The in-plane stress of Si2GeN4 (Cc) is to be brought to 2.38 GPa, within 0.30 GPa, by choice of the biaxial strain in the (010) plane. Runs at several settings are calculated with GFN1-xTB in tblite. No settings other than -1, -0.5, +0.5 and +1 % are accessible for the runs.

The search is started at -0.5 %, where -1.82 GPa results. Because more stretching needs more tensile stress, a value that is too low indicates on which side the next setting should lie. The setting +1 % was taken and yielded 3.33 GPa. Linear estimation from the last two runs points to about +0.72 %, so +0.5 % is used as the nearest setting. This yields 1.66 GPa. Since no setting lies between +0.5 % and +1 %, and neither of their results is within the tolerance of the target, the search stops here. The target of 2.38 GPa is bracketed by the two results. The closest result is 1.66 GPa, at +0.5 %, and a straight-line estimate gives about +0.72 % for 2.38 GPa.

All runs described above are listed in the table below, in the order in which they were carried out.

```
strain (%)  in-plane stress (GPa)
-0.5                        -1.82
1                            3.33
0.5                          1.66
```